Using HSE06 in VASP 6.6.1, the band gap is calculated candidate by candidate until one of the 10 crystals that contain manganese comes within 0.2 eV of 4.3 eV. For the crystal structures, a prior relaxation with PBE was used.

For each candidate, the table gives the mean atomic mass, which is known beforehand.

```
candidate,mean atomic mass (u)
MnZnTe2 (Cm),94
Mn2InCuTe4 (I-42m),100
Ba3SrMn4O12 (P-3m1),46
MnH4BrClO2 (Cm),23
LiMnF3 (P6_322),24
Ca2Mn2N (P4/mmm),41
MnFeS2O8 (C2/m),25
BaSrMnSnO6 (P3m1),49
Li4Mn3FeAs4O16 (Pm),29
Mn3S4 (Fd-3m),42
```

Within crystals that contain manganese, earlier results point to a smaller band gap for those with a higher mean atomic mass, in most cases. This serves as a guide in the search.

A first calculation for Mn3S4 yields a band gap of 0.0 eV.

The result falls short of the target. Moving to a lower mean atomic mass, the next candidate is MnH4BrClO2 (23 u), which gives 4.6 eV.

Drawing a straight line through the last two points, the target lies near a mean atomic mass of 24 u. The closest candidate left is LiMnF3, at 24 u, with a result of 5.0 eV.

This does not fit the rule of thumb: the result for LiMnF3 is further from the target, showing that mean atomic mass alone does not settle it. The search continues. Since the value is above the target, a candidate with a higher mean atomic mass is chosen: Li4Mn3FeAs4O16, at 29 u. Its result is 2.5 eV.

A linear estimate from the last two results gives a mean atomic mass of about 25 u. With 25 u, MnFeS2O8 is the closest of the remaining crystals, and it yields 4.2 eV.

The search ends here, since this crystal meets the target of 4.3 eV.